Search over biaxial strain in the (0001) plane for a chosen c-axis lattice thermal conductivity at 300 K of TiSiC2 (R3m)

The task is to find the biaxial strain in the (0001) plane at which the c-axis lattice thermal conductivity at 300 K of TiSiC2 (R3m) reaches 57.1 W/(m K), within 0.4 W/(m K). Calculations with PBEsol in VASP 6.6.1 answer this. Calculations are available only at -1, 0, +1 and +2 %.

Run 1 is at 0 % and gives 62.2 W/(m K). This is above the target. A second point is needed to see the trend. At -1 % the value is 57.0 W/(m K). This is within the tolerance. The search ends here. Interpolation between the runs puts exactly 57.1 W/(m K) at about -0.98 %.